We search 12 films that contain scandium for a minimum direct gap of 0.806 eV, within 0.100 eV, calculating one candidate after another with r2SCAN as implemented in VASP 6.6.1. For reference, the following table lists the mean nearest-neighbour distance of each candidate, taken from earlier calculations.

| candidate | crystal structure | film | mean nearest-neighbour distance (Å) |
|---|---|---|---|
| Sc4AlN5(010) | Immm | 6.7 Å | 2.1597 |
| ScInO3(0001) | R-3 | 14.3 Å | 2.0688 |
| ScAl3N4(11-20) | P3m1 | 6.4 Å | 1.8506 |
| Sc3AlInN5(010) | Imm2 | 6.7 Å | 2.1681 |
| YScO3(010) | P2_1/m | 3.7 Å | 2.0542 |
| ScTaO4(100) | I-4m2 | 3.9 Å | 1.9362 |
| ScGaN2(11-20) | P3m1 | 8.4 Å | 1.9489 |
| LiScO2(001) | P4_12_12 | 8.2 Å | 1.9240 |
| YSc2InN4(100) | I4/mmm | 7.0 Å | 2.2671 |
| Sc2O3(0001) | P-3m1 | 16.7 Å | 2.1130 |
| ScCuTe2(11-20) | P3m1 | 6.4 Å | 2.6352 |
| Sc3Al2N5(100) | C2/m | 13.2 Å | 2.0313 |

Looking at earlier results for films that contain scandium, a larger mean nearest-neighbour distance usually comes with a smaller minimum direct gap. The search makes use of this.

We begin with LiScO2(001), whose minimum direct gap comes out as 3.938 eV.

The last result is too high, which points to a crystal with a larger mean nearest-neighbour distance. For Sc3AlInN5(010), with 2.1681 Å, we get 1.332 eV.

The last two results, joined by a straight line, suggest a mean nearest-neighbour distance of about 2.2174 Å. The closest remaining match is YSc2InN4(100), with 2.2671 Å, giving 1.481 eV.

The outcome for YSc2InN4(100) runs against the rule of thumb, so the mean nearest-neighbour distance cannot be all that matters. We proceed with the remaining candidates. With the result above the target, we try ScCuTe2(11-20), whose mean nearest-neighbour distance of 2.6352 Å is larger. Its result is 0.854 eV.

It therefore matches the target of 0.806 eV, and the search is complete.